Screening films that contain aluminium by electron affinity

We now seek, among 9 films that contain aluminium, a crystal with an electron affinity of 1.88 eV, allowing 0.09 eV. The electron affinity is obtained with PBEsol+D3(BJ) in SIESTA 5.4.2 for one candidate after another. The geometry of each crystal comes from an earlier relaxation with PBE, which is a different method from the one used here. The table below lists the band gap of each candidate, as known from earlier calculations.

```json
[
  {"candidate": "AlInHgO4(11-20)", "crystal structure": "R3m", "film": "6.7 Å", "band gap (eV)": 1.04},
  {"candidate": "AlN(10-10)", "crystal structure": "wurtzite", "film": "10.8 Å", "band gap (eV)": 2.68},
  {"candidate": "Al3Ga2Sb4As(11-20)", "crystal structure": "R3m", "film": "4.3 Å", "band gap (eV)": 1.43},
  {"candidate": "AlInAs2(11-20)", "crystal structure": "R3m", "film": "4.2 Å", "band gap (eV)": 1.80},
  {"candidate": "LiAlO2(11-20)", "crystal structure": "R-3m", "film": "8.5 Å", "band gap (eV)": 3.57},
  {"candidate": "AlAs(110)", "crystal structure": "zinc blende", "film": "4.1 Å", "band gap (eV)": 1.96},
  {"candidate": "AlInCdO4(11-20)", "crystal structure": "R3m", "film": "8.4 Å", "band gap (eV)": 1.06},
  {"candidate": "Al2O3(0001)", "crystal structure": "R-3c", "film": "8.8 Å", "band gap (eV)": 4.82},
  {"candidate": "Al3GaAs3P(010)", "crystal structure": "Cm", "film": "4.0 Å", "band gap (eV)": 1.94}
]
```

For films that contain aluminium, previous results indicate that the band gap and the electron affinity tend to move in opposite directions, those with a larger band gap mostly having a smaller electron affinity. We use this to pick candidates.

For AlInHgO4(11-20), the first candidate, the calculation gives an electron affinity of 4.94 eV.

This is too high, so the next candidate should have a larger band gap: Al2O3(0001), with a band gap of 4.82 eV. It gives 1.84 eV.

This crystal satisfies the search, which ends here after two runs.